Which of the 10 films with (11-20) faces that contain nitrogen has a minimum direct gap of 2.8 eV, within 0.1 eV? We calculate the minimum direct gap of one candidate after another with PBEsol in VASP 6.6.1.

From earlier calculations, the mean nearest-neighbour distance of each candidate is already known, and the values are listed below.

| candidate | crystal structure | film | mean nearest-neighbour distance (Å) |
|---|---|---|---|
| MgSnN2(11-20) | P3m1 | 3.4 Å | 1.959 |
| InAlN2(11-20) | R3m | 6.6 Å | 1.901 |
| YScIn2N4(11-20) | R-3m | 6.7 Å | 2.166 |
| AlGaAsN(11-20) | R3m | 5.4 Å | 2.007 |
| AlIn3N4(11-20) | P3m1 | 8.6 Å | 2.015 |
| Sc2AlGaN4(11-20) | P3m1 | 8.3 Å | 1.936 |
| Al3InN4(11-20) | P3m1 | 8.0 Å | 1.879 |
| AlN(11-20) | wurtzite | 6.2 Å | 1.823 |
| In3As2N(11-20) | P3m1 | 6.0 Å | 2.375 |
| YScN2(11-20) | – | 8 Å, Sc at the surface | 2.129 |

Among films with (11-20) faces that contain nitrogen, a larger mean nearest-neighbour distance has mostly gone together with a smaller minimum direct gap in earlier results. This trend, which we apply only within films with (11-20) faces that contain nitrogen, guides our choice.

For the first candidate, InAlN2(11-20), the calculation gives 1.2 eV. As this falls short, the next choice is AlN(11-20), whose mean nearest-neighbour distance of 1.823 Å is smaller, and its result is 2.8 eV. We have therefore found the crystal in question and can stop here.